The aim is to find the biaxial strain in the (100) plane at which the maximum zone-centre phonon frequency without LO shift of LiC (Immm) reaches 1894.2 cm⁻¹, to within 1.0 cm⁻¹. This is answered with PBE calculations in VASP 6.6.1. The available runs are restricted to -2.25, -1.5, -0.75 and 0 %.

The first run, at 0 %, gives 1881.9 cm⁻¹. The first run was made at one end of the range of settings, and its value came out too low. Only settings on one side of it therefore remain, so -0.75 % was run next, giving 1888.2 cm⁻¹. A straight line through the last two runs reaches the target at about -1.46 %. The nearest available setting is -1.5 %, which gives 1894.9 cm⁻¹. This falls within tolerance, so the search is complete after three runs.